**Searching films that contain germanium for a chosen work function**

The question here is which of 13 films that contain germanium has a work function of 4.916 eV, within 0.070 eV. The work function is calculated one candidate at a time with PBE in Quantum ESPRESSO 7.5.

Earlier calculations give the mean nearest-neighbour distance for every candidate, as shown in the following table.

```
candidate       crystal structure                    film  mean nearest-neighbour distance (Å)
Pt2SiGe(100)                    –  8 Å, Ge at the surface                               2.4750
TiSiGe(010)                  Imm2                   7.0 Å                               2.6553
MoGe2(101)                 I4/mmm                   9.3 Å                               2.6539
TiNiGe(010)                  Pnma                   7.5 Å                               2.4078
W2Si3Ge(010)                 Amm2                   9.2 Å                               2.5411
CoNiSiGe(010)              Pmn2_1                  10.6 Å                               2.3217
LaCu2Ge2(100)              I4/mmm                   6.4 Å                               2.5891
RbRu2Ge2(010)                Fddd                   5.3 Å                               2.6492
Ni2Ge(001)                   Pnma                   7.3 Å                               2.3904
Y2AlGe2Sn(100)               C2/m                   5.2 Å                               2.9453
PtGe(100)                    Pnma                  11.6 Å                               2.5046
NiPtSiGe(010)              P2_1/m                   5.3 Å                               2.3284
TiGe2(100)                   Fddd                   7.6 Å                               2.5211
```

Among films that contain germanium, the work function has mostly been found to decrease as the mean nearest-neighbour distance becomes larger in earlier results, so this helped decide which candidate to try next. TiSiGe(010) is calculated first, with a result of 4.272 eV. Since the result is below the target, a crystal with a smaller mean nearest-neighbour distance is chosen next. This is PtGe(100), whose mean nearest-neighbour distance is 2.5046 Å, and it gives 4.758 eV. The last two results give a straight line. The target lies at a mean nearest-neighbour distance of about 2.4556 Å. Of the candidates left, Pt2SiGe(100) is closest (2.4750 Å). It gives 4.918 eV. With this value inside the tolerance, this crystal is the one that was looked for.